The aim is to identify, among 13 crystals of space group Immm, a crystal whose formation energy is -2.571 eV/atom within 0.100 eV/atom. Candidates are calculated sequentially with PBE, using SIESTA 5.4.2. For each candidate, the mean nearest-neighbour distance from earlier calculations is given in the following table.

| candidate | mean nearest-neighbour distance (Å) |
|---|---|
| HfV4N5 | 2.056 |
| Pt2Rh | 2.756 |
| ZrHf2SnO8 | 2.102 |
| Sc2InN3 | 2.247 |
| LaMg2 | 3.246 |
| ScAl6Cu6 | 2.580 |
| Mg3ZnF8 | 2.037 |
| MgZn2O3 | 2.145 |
| SiSn3Se8 | 2.605 |
| Pt2W | 2.749 |
| Y2InN3 | 2.418 |
| YAl6Cu6 | 2.606 |
| YSc2N3 | 2.280 |

For crystals of space group Immm, earlier results indicate that the formation energy is mostly higher where the mean nearest-neighbour distance is larger. This trend is used to select the next candidate. The first calculation, for Pt2Rh, gives -0.008 eV/atom. This is above the target, so a crystal with a smaller mean nearest-neighbour distance is taken next: Mg3ZnF8, with a mean nearest-neighbour distance of 2.037 Å. It gives -3.271 eV/atom. A linear estimate from the last two results puts the target near a mean nearest-neighbour distance of 2.191 Å. The nearest remaining candidate is MgZn2O3 (2.145 Å), which yields -1.853 eV/atom. A straight line through the last two results places the target at a mean nearest-neighbour distance of about 2.090 Å. Of the remaining candidates, ZrHf2SnO8 comes closest, at 2.102 Å, and gives -2.983 eV/atom. The mean nearest-neighbour distance of the wanted crystal is expected to lie between 2.102 Å and 2.145 Å, according to the results to date and the rule that guided the search. No untried candidate falls within these bounds, so the search ends here. The closest value, -2.983 eV/atom, was obtained for ZrHf2SnO8.